### Tuning the volume per atom of Hf2Mo2C3 (R3m) by biaxial strain in the (11-20) plane

For Hf2Mo2C3 (R3m), the biaxial strain in the (11-20) plane is sought at which the volume per atom equals 13.3 Å³ within 0.1 Å³. All runs use PBE in VASP. Calculations are available only at the following settings: 0, +1, +2 and +3 %.

The first run, at 0 %, gives 12.8 Å³. It is known that stretching a crystal usually gives it more volume. With the current value too low, the next run uses +2 % and yields 13.1 Å³. The last two runs, joined by a straight line, point to roughly +3.3 %. +3 % is the closest setting available and yields 13.3 Å³. That result meets the target of 13.3 Å³ within the tolerance, so no further runs are needed.